The task: find, among 11 sheets that contain zinc, a crystal whose ionisation energy is 7.867 eV within 0.090 eV. We run HSE06@PBE in GPAW, one candidate at a time. Before these calculations, the structures had been relaxed with PBE+D3(BJ).

Here is the band gap of each candidate, as found in earlier calculations.

```
candidate          form  band gap (eV)
ZnCdBr4        2 layers           4.21
ZnCd3Se4       2 layers           2.20
ZnSe       single layer           3.38
ZnGeBr6        2 layers           2.43
ZnSnBr6    single layer           3.10
ZnCl2          3 layers           5.43
ZnCdCl4        3 layers           5.15
MgZnH4O4   single layer           4.36
MgZnI4         2 layers           2.86
ZnPS3          3 layers           3.22
ZnWO4          2 layers           5.25
```

Among sheets that contain zinc, a larger band gap has mostly gone with a higher ionisation energy in earlier results. That guides which candidate we try.

For MgZnI4, the first candidate, the ionisation energy is 6.730 eV. That is too low, so the next pick has a larger band gap: ZnCdBr4, at 4.21 eV. It gives 7.829 eV. The search stops with this crystal, since it is the one we were looking for.